This entry documents a search among 9 films with (100) faces that contain copper for a surface energy of 1.03 J/m² (tolerance 0.03 J/m²), evaluating candidates individually with EAM in LAMMPS 22 Jul 2025. The table below lists, for each candidate, the mean nearest-neighbour distance obtained in earlier calculations.

| candidate | crystal structure | film | mean nearest-neighbour distance (Å) |
|---|---|---|---|
| Al5Cu(100) | Cmmm | 7.9 Å | 2.608 |
| Co2NiCu(100) | I4/mmm | 6.9 Å | 2.492 |
| AlCu(100) | C2/m | 8.6 Å | 2.561 |
| Cu5Au2(100) | C2/m | 4.4 Å | 2.476 |
| NiCu5(100) | C2/m | 6.1 Å | 2.520 |
| CoNiCu2(100) | I-4m2 | 3.5 Å | 2.487 |
| CoNiCuMo(100) | I-4m2 | 5.4 Å | 2.504 |
| NiCu6(100) | C2/m | 8.3 Å | 2.520 |
| CoCuAg2(100) | Ama2 | 4.3 Å | 2.558 |

In earlier results for films with (100) faces that contain copper, the surface energy was mostly lower when the mean nearest-neighbour distance was larger. This tendency is used to select among the candidates. For NiCu5(100), the first crystal calculated, the surface energy is 1.46 J/m². As the result exceeds the target, the next candidate should have a larger mean nearest-neighbour distance. AlCu(100), with 2.561 Å, yields 1.22 J/m². On a straight line through the last two points, the target corresponds to a mean nearest-neighbour distance of approximately 2.593 Å. The nearest remaining crystal, Al5Cu(100) (2.608 Å), gives 1.02 J/m². The search therefore ends with this crystal, having required three runs in total.